The question considered here is which of 16 crystals of space group Cm that contain arsenic reaches a density of 4.59 g/cm³ to within 0.30 g/cm³. Calculations in GPAW with LDA address it, candidate by candidate. The mean atomic mass of each candidate is already known and is listed in the following table.

| candidate | mean atomic mass (u) |
|---|---|
| Al2Ga2AsP3 | 45.2 |
| Al4GaAs5 | 55.2 |
| AlIn3As4 | 83.9 |
| Mg6BiAs3 | 58.0 |
| Ta2W2Mo2As5P | 110.6 |
| AlGa2In2As5 | 77.1 |
| Ga4SbAsP2 | 67.2 |
| AlGa3In2As6 | 76.3 |
| TaNbWAsP2 | 99.1 |
| Al3Ga2As2P3 | 46.3 |
| AlGa3AsP3 | 50.5 |
| AlGa2InSb3As | 90.2 |
| Al6AsP5 | 32.6 |
| AlGa2InAs4 | 72.6 |
| Al2InBi2As | 110.3 |
| AlGa2In2BAs6 | 71.4 |

Earlier results for crystals of space group Cm that contain arsenic show that those with a higher mean atomic mass mostly also have a higher density. This tendency guides the choice of candidates here.

The calculation for Al6AsP5, taken first, gives 2.65 g/cm³. This value is too low, so a crystal with a higher mean atomic mass is considered next: Al4GaAs5, whose mean atomic mass is 55.2 u. It gives 4.10 g/cm³. Drawing a straight line through the two most recent results, the target corresponds to a mean atomic mass of roughly 62.8 u. Among the candidates left, Ga4SbAsP2, with 67.2 u, lies closest, and its calculation gives 4.99 g/cm³. A straight line through the last two results places the target at a mean atomic mass of about 61.8 u. Of the remaining candidates, Mg6BiAs3 comes nearest, with 58.0 u, and it gives 4.38 g/cm³. As this value is within the tolerance of the target, the search is concluded, and this crystal is the one sought.